This section asks one question. What strain along [0001] under uniaxial stress gives MgScGaO4 (R3m) a band gap of 3.051 eV, within 0.010 eV? Runs with PBE in VASP 6.6.1 settle it. Only the settings 0, +1.5, +3 and +4.5 % are available for runs.

The first run, at +4.5 %, gives 2.867 eV. The search started from an extreme setting. That run gave a value that was too low. All remaining settings therefore lie on one side. The next choice was +1.5 %, which gave 3.054 eV. The result lies within the tolerance. No further runs are needed. Interpolation between the runs puts an exact value of 3.051 eV near +1.55 %.